Target: a surface energy of 0.677 J/m², give or take 0.040 J/m². Candidates: 12 films that contain magnesium. Method: PET-OMat-S in UPET, one crystal per run. Known mean nearest-neighbour distances of the candidates, from earlier calculations:

```
candidate          crystal structure   film  mean nearest-neighbour distance (Å)
CaMgSi2Ge2(11-20)                R3m  3.8 Å                                2.536
MgSiO3(001)                     Pnma  9.5 Å                                1.826
MgGaN(100)                    P4/nmm  6.3 Å                                1.925
MgAg2(110)                      C2/m  5.9 Å                                2.825
MgZnCdTe3(11-20)                P3m1  4.5 Å                                2.691
MgZn2CdO4(010)                  Amm2  4.0 Å                                1.967
LaMgSi(110)                   I4_1md  4.6 Å                                2.745
Y2MgC2(11-20)                  P-6m2  3.7 Å                                2.370
MgZnSe2(110)                   I-42d  8.2 Å                                2.464
Mg2Cu2SnSb(100)               Pmn2_1  8.7 Å                                2.630
KMgBi(100)                    P4/nmm  9.7 Å                                3.149
MgCdSe2(100)                  Pmn2_1  8.5 Å                                2.570
```

The choice is guided by earlier results for films that contain magnesium, in which a larger mean nearest-neighbour distance mostly meant a lower surface energy.

First candidate: MgCdSe2(100). Its surface energy comes out at 0.346 J/m². Too low, so we go to a smaller mean nearest-neighbour distance: Y2MgC2(11-20) (2.370 Å), which gives 0.684 J/m². This crystal meets the condition, and the search ends here.